## The biaxial strain in the (001) plane at which Hf3Ni2Si3 (Cmcm) reaches a target volume per atom

For Hf3Ni2Si3 (Cmcm), we search for the biaxial strain in the (001) plane at which the volume per atom equals 14.75 Å³ within 0.01 Å³. All runs use LDA in VASP. Only 0, +0.5, +1 and +1.5 % are available as settings for the runs.

A first run at 0 % returns 14.56 Å³. We know that stretching a crystal usually gives it more volume. With the current value too low, this points to +0.5 %, which yields 14.66 Å³.

A linear estimate puts the target at about +0.95 %. The closest available setting is +1 %, which yields 14.75 Å³. That is close enough to the target 14.75 Å³, and the search ends. It takes three runs in total.